The question addressed by these PBE calculations in VASP 6.6.1 is at which share of Ti replaced by Hf the lattice parameter a of ZrTi3O8 (C222) equals 5.443 Å, within a tolerance of 0.010 Å. Only the settings 0, 33.3, 66.7 and 100 % were available for the runs.

At 33.3 %, the first calculation gives a value of 5.511 Å. As the result is too high and the direction of change is not yet known, we try 100 % next and obtain 5.674 Å. From the last two runs, a linear estimate puts the target at about 5 %. The closest setting available is 0 %, and there the result is 5.448 Å. The value is close enough to the target, and the search ends after three runs.